**Searching among crystals that contain magnesium for a chosen maximum zone-centre phonon frequency without LO shift**

This section asks which of 15 crystals that contain magnesium reaches a maximum zone-centre phonon frequency without LO shift of 319.63 cm⁻¹, to within 20.00 cm⁻¹. Candidates are calculated one by one with PBE in the unnamed plane-wave code.

Earlier calculations provide the bulk modulus of the candidates. The following table summarises them.

| candidate | structure | bulk modulus (GPa) |
|---|---|---|
| Mg2SiSnO6 | R3 | 154.8 |
| Mg3InB | Pm-3m | 49.4 |
| Mg2SiGeO6 | R3 | 174.8 |
| MgZnO2 | Pmn2_1 | 121.3 |
| MgZnSe2 | P4/mmm | 64.6 |
| Mg6TeSe5 | P3m1 | 42.5 |
| MgScTlAg | F-43m | 63.8 |
| MgGeN2 | R3m | 128.1 |
| MgZnCdTe3 | P3m1 | 36.6 |
| MgAg2SiS4 | Pmn2_1 | 54.9 |
| Mg3ZnSe4 | P-43m | 47.5 |
| Mg4SiSn3P8 | P3m1 | 53.3 |
| BaMgCd4Sb4 | P2/m | 36.9 |
| Li2MgZnAg4 | R-3m | 59.1 |
| LaMgBiSb | P4/nmm | 46.9 |

The choice of candidates rests on earlier results for crystals that contain magnesium. In these, the maximum zone-centre phonon frequency without LO shift is mostly higher where the bulk modulus is higher.

The first candidate is Mg4SiSn3P8. Its maximum zone-centre phonon frequency without LO shift comes out as 499.38 cm⁻¹. Since the result is too high, MgZnCdTe3 is chosen next for its lower bulk modulus of 36.6 GPa. It yields 255.52 cm⁻¹. A straight line through the last two results puts the target at a bulk modulus of about 41.0 GPa. Of the crystals left, Mg6TeSe5 comes nearest (42.5 GPa) and gives 316.25 cm⁻¹. The target was 319.63 cm⁻¹, and this result lies within the tolerance. This crystal is therefore the one that was sought.